The task was to find which of 8 sheets that contain cadmium has a minimum direct gap of 2.96 eV, within 0.07 eV. The minimum direct gap was calculated for one candidate at a time with LDA in GPAW. The mean nearest-neighbour distance of each candidate was already known from earlier calculations and is listed below.

| candidate | form | mean nearest-neighbour distance (Å) |
|---|---|---|
| CdI2 | single layer | 2.9355 |
| ZnCd3Cl8 | single layer | 2.5114 |
| CdBr2 | parallel, Br over Cd | 2.7338 |
| ZnCd3F8 | single layer | 2.1172 |
| ZnCd3I8 | single layer | 2.8709 |
| ZnCd3Br8 | single layer | 2.6610 |
| CdSnSe2 | single layer | 2.5978 |
| CdCl2 | single layer | 2.5898 |

The candidates were ordered using a trend found in earlier results for sheets that contain cadmium: those with a larger mean nearest-neighbour distance mostly had a smaller minimum direct gap. A first calculation for ZnCd3F8 returned 3.72 eV. The value was above the target. ZnCd3Cl8 followed, with a larger mean nearest-neighbour distance of 2.5114 Å, and yielded 4.01 eV. The rule of thumb failed for ZnCd3Cl8, whose result moved further from the target. The mean nearest-neighbour distance was clearly not the only influence, and the search proceeded. With the result too high, the search moved to a larger mean nearest-neighbour distance: ZnCd3I8 (2.8709 Å), which gave 2.21 eV. A straight line through the last two results put the target at a mean nearest-neighbour distance of about 2.7211 Å. Of the remaining candidates, CdBr2 came nearest (2.7338 Å) and gave 2.98 eV. This crystal matched the requirement, and the search ended after four runs.